Tuning the density of MgZn5Te2S4 (P3m1) by biaxial strain in the (0001) plane

This search looks for the biaxial strain in the (0001) plane that brings the density of MgZn5Te2S4 (P3m1) to 4.313 g/cm³. A deviation of up to 0.010 g/cm³ is accepted. All runs use PBEsol in VASP. The set of possible settings was limited to 0, +1.5, +3 and +4.5 %.

At +4.5 %, the calculation yields 4.231 g/cm³.

The result so far is too low. It is known that stretching a crystal usually lowers its density. The next run therefore uses +3 %. It gives 4.317 g/cm³.

The result falls within the tolerance. In total, the search took two runs.